ZrHf3O8 (P-4m2): in-plane stress against biaxial strain in the (100) plane

Aim: find the biaxial strain in the (100) plane at which ZrHf3O8 (P-4m2) has an in-plane stress of -2.7 GPa, within 0.5 GPa, using PBEsol in GPAW 26.7.0. Runs are possible only at -1.6, -0.8, +0.8 and +1.6 %.

Starting at +1.6 % gives 4.6 GPa. Because more stretching needs more tensile stress, a value that is too high points to +0.8 % as the next setting. It gives 2.5 GPa. Right direction, not far enough. Next is -0.8 %, which gives -2.5 GPa. The result is within tolerance, which ends the search after three runs.